For AlNi (CsCl type), the aim is to find the biaxial strain in the (001) plane at which the density comes to 5.954 g/cm³ within 0.005 g/cm³. Calculations with MACE-MPA-0, carried out in MACE, settle the matter. It should be kept in mind that the available settings are restricted to -1.5, -0.75, 0, +0.75 and +1.5 %, and no calculation can be performed between or beyond them.

The first run, at 0 %, gives 5.927 g/cm³. It is known that stretching a crystal usually lowers its density. With the current value too low, this fixes the side on which the search must continue, and the run with -1.5 % returned 5.969 g/cm³.

Taking the last two results as lying on a straight line gives an estimate of about -0.96 % for the target. The closest setting available is -0.75 %, where the calculation gives 5.951 g/cm³. With this value inside the tolerance, the search comes to an end.